Screening crystals of two elements for a target shear modulus

The question is which of 9 crystals of two elements has a shear modulus of 38.0 GPa, within 5.0 GPa. The shear modulus is calculated for one candidate at a time with r2SCAN+rVV10 in VASP.

From earlier calculations, volume per atom is available for every candidate and is given in the table below.

```
candidate,structure,volume per atom (Å³)
TaB2,P6/mmm,9.1
RuP2,Pnnm,14.5
InSb,zinc blende,34.8
PtTe2,CdI2 type,25.0
PtSe2,CdI2 type,21.3
Al2Ru,I4/mmm,13.7
GaN,P-6m2,13.2
HfRu,CsCl type,16.7
PtS2,CdI2 type,18.7
```

For crystals of two elements, earlier results show that a larger volume per atom mostly goes with a lower shear modulus. This was used to guide the choice.

TaB2 was calculated first and gives 205.8 GPa. To bring the result down, PtTe2 was tried, having a larger volume per atom of 25.0 Å³. It gives 34.2 GPa. This is therefore the crystal that was being looked for, with the target of 38.0 GPa met within tolerance.